**Determination of the biaxial strain in the (010) plane at which ZrHfSe4 (Pc) reaches a target volume per atom**

This search determines the biaxial strain in the (010) plane that brings the volume per atom of ZrHfSe4 (Pc) to 23.700 Å³, within 0.060 Å³. Calculations use PET-OMat-S and are performed in UPET 0.3.1. Runs are available only at the following settings: -2, -1, 0, +1 and +2 %.

At 0 %, the calculated value is 23.377 Å³. Because stretching a crystal usually gives it more volume, and the value obtained so far is too low, the search moves to +1 %. This run gives 23.689 Å³. The search is terminated: the tolerance is satisfied after two runs.